### Search for a given bulk modulus among crystals that contain bromine

The aim is to identify, among 10 crystals that contain bromine, a crystal whose bulk modulus is 11.15 GPa within 0.80 GPa. Calculations with PBE in GPAW are performed on one candidate at a time. The table below lists the volume per atom of every candidate, taken from earlier calculations.

```
candidate            volume per atom (Å³)
CsRbSn2Br6 (P4/mmm)                  40.9
CuBr (wurtzite)                      23.7
CsLiBrCl (P4/nmm)                    32.3
Rb3I2Br (P-3m1)                      49.3
Cs2CaZnBr6 (Fm-3m)                   34.4
K6BrCl5 (P2/m)                       32.9
NaBr (rock salt)                     27.5
NaCuBr2 (P4/mmm)                     23.0
Cs2IBr (P4/mmm)                      46.6
NaCaLaBr6 (P312)                     34.8
```

For crystals that contain bromine, the bulk modulus has been found in most cases to decrease as the volume per atom increases, which informs the selection of the next candidate. Starting with NaCuBr2, the calculated bulk modulus amounts to 31.98 GPa. The value lies above the target. The next candidate is therefore CsRbSn2Br6, with a larger volume per atom of 40.9 Å³, and its calculation yields 19.38 GPa. This result is too high, so a crystal with a larger volume per atom is taken next: Rb3I2Br, whose volume per atom is 49.3 Å³. It gives 10.11 GPa. Joining the last two results by a straight line indicates a volume per atom of roughly 48.4 Å³ for the target. The nearest remaining candidate is Cs2IBr (46.6 Å³), which gives 10.91 GPa. This crystal thus satisfies the condition of the search, which ends here.